Target: a longitudinal speed of sound of 7.32 km/s ± 0.02 km/s for Li2S (antifluorite). Parameter varied: biaxial strain in the (110) plane. Method: PBEsol, Quantum ESPRESSO 7.5. The available settings are limited to -1.5, 0, +1.5 and +3 %, and each run uses one of these.

At +3 % the first result is 6.88 km/s. Since the result at the extreme setting was already too low, the search continues on the one remaining side with +1.5 %, which gives 7.04 km/s. The last two runs, joined by a straight line, place the target at about -1.1 %. At -1.5 %, the nearest setting available, the result is 7.33 km/s. At -1.5 %, with 7.33 km/s, the target is met. The search took three runs.